Search for a given Fermi velocity in crystals of space group P4/mmm

One candidate at a time, PBE runs in VASP look for a crystal among 9 crystals of space group P4/mmm with a Fermi velocity of 9.47 ×10⁵ m/s, within 0.20 ×10⁵ m/s.

Earlier calculations give the volume per atom of each candidate:

```
candidate  volume per atom (Å³)
CuSnPF                    17.87
Al2FeRu                   12.78
AgRu3                     14.70
ZrRuN2                    11.11
HgZnTe2                   26.70
MgHgS2                    20.05
Ga2Co                     14.52
InSb                      28.14
SiTeH2                    15.98
```

Among crystals of space group P4/mmm, those whose volume per atom is larger have mostly shown a higher Fermi velocity in earlier results. The search uses this as a guide.

The search starts with HgZnTe2, which gives 7.48 ×10⁵ m/s. The result is too low. Next comes InSb, whose volume per atom is larger (28.14 Å³). It gives 9.36 ×10⁵ m/s. InSb meets the target with 9.36 ×10⁵ m/s, after two runs.